To find the strain along [001] under uniaxial stress for which the transverse strain of TiO2 (rutile) is -0.227 % (within 0.050 %), I ran a series of PET-MAD-S 1.6 calculations in UPET 0.3.1. Only -1.5, -0.75, +0.75 and +1.5 % can be used as settings.

A first run at +1.5 % results in -0.483 %. I found the value to be too low. As a crystal that is stretched in one direction usually shrinks across it, the next setting to try was +0.75 %, and it gave -0.235 %. This falls within the tolerance, which ends the search after two runs.